The aim is to find the pressure that brings the lattice parameter c of ZrNbCN (R3m) to 15.758 Å, within 0.010 Å. This is done by a sequence of calculations with PBE in VASP 6.6.1. The settings open to calculation are restricted to 0, 2.5, 5 and 10 GPa.

The first run, at 0 GPa, gives 15.816 Å. The value obtained so far is too high. Since pressure usually shortens the lattice parameters, the next run is made at 5 GPa, which gives 15.716 Å. A straight line drawn through the last two points meets the target at about 2.9 GPa. The next run is carried out at the nearest available setting, 2.5 GPa, with the result 15.765 Å. Since this falls within the tolerance, the search is complete, three runs having been made.